# Searching crystals that contain nickel for a target volume per atom

This search looks for a volume per atom of 13.76 Å³, within 0.50 Å³, among 13 crystals that contain nickel. Each candidate is calculated in turn with PBEsol in VASP.

Each candidate is listed with its known mean atomic mass.

| candidate | mean atomic mass (u) |
|---|---|
| NiCO3 (R-3c) | 23.74 |
| YNiBi (half-Heusler) | 118.86 |
| Al2GaInNi4 (Pmmm) | 59.16 |
| MnFeNi5Pt (Immm) | 74.92 |
| NiMo2 (I4/mmm) | 83.53 |
| Al2CoNi2 (Imm2) | 46.06 |
| MnCoNi2B2 (Cm) | 42.15 |
| Al3Fe2Ni (P-3m1) | 41.89 |
| NiAuPd2Si4 (Pm) | 72.61 |
| NiCu2PdSn4 (P-3m1) | 95.88 |
| In2NiPdSn4 (P-3m1) | 108.70 |
| Ni3Ag2Sn2 (Cm) | 89.89 |
| Ni3C (Pnma) | 47.02 |

Earlier results for crystals that contain nickel show that a higher mean atomic mass mostly goes with a larger volume per atom. This trend guides the choice of candidates.

We start with Ni3C, which gives 8.98 Å³.

The result is too low. We therefore pick a crystal with a higher mean atomic mass: MnFeNi5Pt, at 74.92 u. It gives 11.41 Å³.

A linear estimate from the last two results suggests a mean atomic mass near 101.90 u. The closest remaining candidate is NiCu2PdSn4, with 95.88 u. Its result is 18.22 Å³.

We draw a straight line through the last two results. It places the target near a mean atomic mass of 82.15 u. The nearest remaining candidate, NiMo2 at 83.53 u, gives 13.91 Å³.

It matches 13.76 Å³ within the tolerance. The search ends after four runs.